Which of these 9 crystals of space group P4/mmm has a density of 9.144 g/cm³, within 0.200 g/cm³? The density is calculated with MACE-MPA-0 in MACE, one candidate at a time. Below is the mean atomic mass of each candidate, known beforehand.

\begin{tabular}{lr}
\hline
candidate & mean atomic mass (u) \\
\hline
LaYGa2O6 & 46 \\
ScNi4N5 & 35 \\
ScTaPb2O6 & 74 \\
Ce3HfO8 & 61 \\
Sr2MnCoO5 & 41 \\
TiTa & 114 \\
Pb4Te3Se & 161 \\
LiCo4Bi2P & 86 \\
CaTi2ZnO6 & 30 \\
\hline
\end{tabular}

As a guide, earlier results show that crystals of space group P4/mmm with a higher mean atomic mass mostly have a higher density.

1. The first candidate is CaTi2ZnO6, and its density comes out as 4.274 g/cm³.
2. Since the result is below the target, a crystal with a higher mean atomic mass comes next. TiTa, at 114 u, gives 10.685 g/cm³.
3. Drawing a straight line through the two latest results, the target should lie near a mean atomic mass of 94 u. The closest remaining candidate is LiCo4Bi2P (86 u), which yields 7.369 g/cm³.

Here the search comes to an end. Going by the rule that guided it and the results in hand, the crystal being sought would have a mean atomic mass between 86 u and 114 u. None of the candidates still untried falls there. For reference, the closest result was 10.685 g/cm³, obtained for TiTa.